Finding the biaxial strain in the (0001) plane at which ZrHfMo4N6 (R3) reaches a target strain normal to the plane

For ZrHfMo4N6 (R3), I determine with PBE calculations in VASP the biaxial strain in the (0001) plane at which the strain normal to the plane comes to 0.80 % within 0.08 %. I could only run calculations at -1.6, -0.8, +0.8 and +1.6 %, so the answer is restricted to these settings.

I begin at −0.8 %, where I find 0.39 %.

At this point my result was too low. It is known that a crystal that is stretched in a plane usually gets thinner across it, so the next setting I chose was −1.6 %, and it yielded 0.78 %.

This matches the target of 0.80 % within the tolerance, so I stopped the search after two runs.